Here the question is which of 10 films with (0001) faces gives a work function of 4.40 eV. A deviation of 0.04 eV is allowed. The work function is calculated candidate by candidate, using r2SCAN in VASP. The table below shows the mean nearest-neighbour distance for each candidate. These values come from earlier calculations.

| candidate | crystal structure | film | mean nearest-neighbour distance (Å) |
|---|---|---|---|
| Zr3Al(0001) | P6_3/mmc | 10.0 Å | 2.98 |
| B(0001) | R-3m | 4.2 Å | 1.70 |
| Ga2InAu2(0001) | P6_3/mmc | 19.3 Å | 2.64 |
| LuAl3(0001) | P6_3/mmc | 6.9 Å | 2.79 |
| Ti3N2(0001) | R-3c | 9.5 Å | 2.01 |
| TaGe2(0001) | P6_222 | 11.2 Å | 2.59 |
| AgAu2(0001) | CdI2 type | 21.1 Å | 2.89 |
| Ru(0001) | hcp | 12.9 Å | 2.59 |
| In(0001) | hcp | 7.9 Å | 3.28 |
| Bi(0001) | R-3m | 7.8 Å | 3.07 |

Earlier results cover films with (0001) faces. In them, the work function is mostly smaller where the mean nearest-neighbour distance is larger. This helps decide which candidate to try.

Start with Ga2InAu2(0001). The calculation gives 4.19 eV.

That is too low. So the next crystal should have a smaller mean nearest-neighbour distance. The choice is TaGe2(0001), with a mean nearest-neighbour distance of 2.59 Å. It gives 4.42 eV.

The search ends here. This crystal is the one sought.